Identification of a crystal with a specified density among crystals of space group R3c that contain oxygen

The density of 11 crystals of space group R3c that contain oxygen is computed candidate by candidate at the MACE-MPA-0 level in MACE until a value of 4.5 g/cm³ within 0.2 g/cm³ is obtained. The candidates are listed below together with their known mean atomic masses.

| candidate | mean atomic mass (u) |
|---|---|
| AgNbO3 | 50 |
| TiIrO3 | 58 |
| AlBiO3 | 57 |
| AlFeO3 | 26 |
| AlGaO3 | 29 |
| ScCrO3 | 29 |
| CoNiO3 | 33 |
| AlInO3 | 38 |
| CuSnO3 | 46 |
| GaBiO3 | 65 |
| LaScO3 | 46 |

Among crystals of space group R3c that contain oxygen, a higher density has mostly been found together with a higher mean atomic mass in earlier work. The selection is guided accordingly.

For GaBiO3, chosen as the starting candidate, the density is found to be 8.6 g/cm³. A lower mean atomic mass is sought next because the value is too high, and ScCrO3, with a mean atomic mass of 29 u, gives 4.4 g/cm³. This result is within the tolerance, so this crystal was identified as the one sought.